**Choosing among crystals of space group Pm to match a set minimum direct gap**

We want to find, among 13 crystals of space group Pm, one with a minimum direct gap of 1.32 eV, give or take 0.10 eV. Candidates are calculated one after another with AM05 in VASP. Structures were not relaxed in these runs but taken from a prior relaxation with PBEsol. The following table lists the candidates together with their mean atomic mass, known beforehand.

```
candidate      mean atomic mass (u)
TaNbO5                           51
TaVO5                            45
YAlGa2As4                        69
Ge2SiN4                          33
Sc4AlGaIn4N10                    44
Si7Ge9                           53
Si3Ge3N8                         30
YAlGa2P4                         47
YAlGa2N4                         39
ZrTi3O8                          30
TaSbO5                           55
Si5GeN8                          23
Lu4AlGaIn4N10                    70
```

Previous results for crystals of space group Pm point to a trend: a higher mean atomic mass mostly comes with a smaller minimum direct gap. The search follows this trend.

The search begins with Si7Ge9, giving 0.26 eV. Since the value is too low, a crystal with a lower mean atomic mass comes next. That is Sc4AlGaIn4N10, at 44 u, and it yields 1.71 eV. The result is too high. Choosing a higher mean atomic mass, we take YAlGa2P4, whose mean atomic mass is 47 u, and get 1.14 eV. From a straight line through the last two results, the mean atomic mass we want is about 46 u. The nearest remaining candidate is TaVO5 (45 u), giving 1.34 eV. That matches the target of 1.32 eV, and the search stops after four runs.